Among 13 crystals that contain cadmium, we look for a mean nearest-neighbour distance of 2.399 Å, within 0.010 Å. Calculations with PBEsol+D3(BJ) in VASP 6.6.1 test the candidates one after another.

The table lists the known mean atomic mass of each candidate:

| candidate | structure | mean atomic mass (u) |
|---|---|---|
| Cd4Se3S | P-43m | 89.83 |
| Cd3PbTe4 | P-43m | 131.85 |
| CdSiN2 | P-6m2 | 42.13 |
| CdS | zinc blende | 72.23 |
| Mg2ZnCdSeS3 | Cm | 50.19 |
| ZnCd3Se4 | P-43m | 89.81 |
| CsCdF3 | cubic perovskite | 60.46 |
| CdP2 | Pna2_1 | 58.12 |
| Cd4Te3S | P-43m | 108.06 |
| ZnCd3S4 | P-43m | 66.36 |
| ZnCdAsCl | R3m | 72.04 |
| Cd4TeSe2S | P-42m | 95.91 |
| Cd5TeSe4 | I-4m2 | 100.55 |

Among crystals that contain cadmium, a higher mean atomic mass mostly goes with a larger mean nearest-neighbour distance. Earlier results show this. We use it to pick the next candidate.

Candidate one is Cd4TeSe2S. Its calculated mean nearest-neighbour distance is 2.578 Å. Too high. We move to a lower mean atomic mass and pick CdS (72.23 u). The result is 2.504 Å. The value is above the target. Next is CsCdF3, with a lower mean atomic mass of 60.46 u. It gives 2.403 Å. Close enough. This is the crystal with a result near 2.399 Å, and no more candidates are needed.